My aim was to find the pressure for which the lattice parameter c of Cs2CdS2O6 (R-3m) comes to 19.886 Å with an accuracy of 0.080 Å. I did this with PBEsol in VASP 6.6.1. Only 0, 1.5, 3 and 6 GPa could be used as settings in my runs.

The first calculation was at 0 GPa, and the result was 20.896 Å. The value so far was too high. Since pressure usually shortens the lattice parameters, I moved to 1.5 GPa, which gave 20.284 Å. The straight line through the two most recent points meets the target at about 2.5 GPa, so I chose 3 GPa as the nearest possible setting. This gave 19.900 Å. The result is within the tolerance, which ended the search after three runs.